The aim is to find the pressure at which the volume per atom of VFeSb (half-Heusler) reaches 15.07 Å³, within 0.03 Å³. This is determined by calculations with LDA in CP2K 2026.2. Runs can be carried out at 0, 2, 4, 6 and 8 GPa only.

The search begins at 0 GPa, where the result is 15.32 Å³. With the value too high, the relation that pressure lowers the volume per atom determines the side on which to continue. The run at 4 GPa returns 15.01 Å³.

The target is enclosed by the runs at 0 GPa and 4 GPa. A calculation at 2 GPa, which lies between them, gives 15.16 Å³. The target of 15.07 Å³ lies between the results for 2 GPa and 4 GPa, which are neighbouring settings, but neither result is within the tolerance. The closer of the two is 4 GPa, with 15.01 Å³. Linear interpolation between the two results places the target at about 3.2 GPa.

All runs discussed in this section are collected in the following table, ordered as they were made.

| pressure (GPa) | volume per atom (Å³) |
|---|---|
| 0 | 15.32 |
| 4 | 15.01 |
| 2 | 15.16 |